The 8 crystals that contain strontium are searched for a density of states near the Fermi level of 0.44 states/eV per atom, within 0.02 states/eV per atom, by calculating one candidate at a time with PBE in Elk. Geometries come from a prior relaxation with PBEsol.

The candidates, with their known mean atomic mass:

```
candidate    structure  mean atomic mass (u)
SrSi              Cmcm                  57.9
SrAl4           I4/mmm                  39.1
SrHg         CsCl type                 144.1
SrCd         CsCl type                 100.0
SrAl2Si2         P-3m1                  39.6
SrNiAgAs2        I-4m2                  80.8
SrSi2        CdI2 type                  47.9
SrPt2      cubic Laves                 159.3
```

In earlier results for crystals that contain strontium, the density of states near the Fermi level is mostly higher where the mean atomic mass is higher. Candidates are chosen accordingly. First candidate: SrCd, giving 0.69 states/eV per atom. Too high, hence a lower mean atomic mass. SrSi2, at 47.9 u, gives 0.23 states/eV per atom. By a straight line through the last two results, the target lies at a mean atomic mass of about 71.7 u. SrNiAgAs2 (80.8 u) is nearest and yields 0.37 states/eV per atom. Search ended without a match after three runs. From the results and the search rule, the wanted crystal should have a mean atomic mass between 80.8 u and 100.0 u, but no untried candidate falls in that range. Closest result: SrNiAgAs2, at 0.37 states/eV per atom.